**Tuning the minimum direct gap of Li2SiO3 (Cmc2_1) through the biaxial strain in the (001) plane**

At which biaxial strain in the (001) plane does the minimum direct gap of Li2SiO3 (Cmc2_1) reach 6.476 eV, within 0.010 eV? Calculations with r2SCAN in VASP 6.6.1 should answer this. Keep in mind that runs are restricted to -3.6, -2.4, -1.2 and 0 %.

A first run at 0 % comes out at 6.416 eV.

Too low on the first run, at the edge of the range. Only one direction is left to search. With −1.2 %, the result is 6.456 eV.

The last step helped but fell short, so we go on to −3.6 %, which gives 6.555 eV.

The target is crossed somewhere between −3.6 % and −1.2 %, so we try −2.4 %. The result is 6.512 eV.

This search comes up empty. The results for −2.4 % and −1.2 %, which are next to each other, bracket 6.476 eV, but neither is within the tolerance. −1.2 % gets closest, at 6.456 eV. A straight line between them crosses the target at roughly −1.6 %.